Screening crystals that contain niobium by mean nearest-neighbour distance

The task: find one of 13 crystals that contain niobium whose mean nearest-neighbour distance is 2.3839 Å, within 0.0200 Å. We calculate candidates one by one with TM in VASP. Each candidate comes with a known mean atomic mass, listed below.

```
candidate          mean atomic mass (u)
NbInO4 (P2/c)                      45.3
NbAuN2 (R-3m)                      79.5
LuNbS4 (I4_1/a)                    66.0
NbCo2Pt (Heusler)                 101.5
TaNbN2 (Pmma)                      75.5
TaNbCo4 (F-43m)                    84.9
NbTe4 (P4/mcc)                    120.7
ZrTiNbN3 (Imm2)                    45.7
K2NbRuO6 (Fm-3m)                   36.8
NbAgN2 (R-3m)                      57.2
TaNbCo4 (Pmma)                     84.9
NbCo2Ir (Heusler)                 100.7
TaNbN2 (Pmm2)                      75.5
```

Earlier data on crystals that contain niobium show a trend. Those with a higher mean atomic mass mostly also have a larger mean nearest-neighbour distance. We let this trend guide the search.

ZrTiNbN3 goes first. It gives 2.1710 Å. This is too low. So we pick a crystal with a higher mean atomic mass: LuNbS4, with 66.0 u. It gives 2.3775 Å. This is within the tolerance of the target, and the search stops after two runs.